For Ga3InSe2S2 (P3m1), we look for the pressure that brings the minimum direct gap to 0.990 eV, allowing a deviation of 0.004 eV, and we do so by running PBE+D3(BJ) calculations in GPAW. We should keep in mind that runs are possible only at 0, 1, 2, 3 and 4 GPa.

The first run, at 0 GPa, gives 0.981 eV. The first run was made at one end of the range of settings, and its value came out too low. Only settings on one side of it are left to try, so we turn next to 2 GPa, which gives 1.025 eV. Because the target sits between the results at 0 GPa and 2 GPa, we next try 1 GPa, between those settings, and find 0.990 eV. This meets the target of 0.990 eV within the tolerance, which brings the search to an end.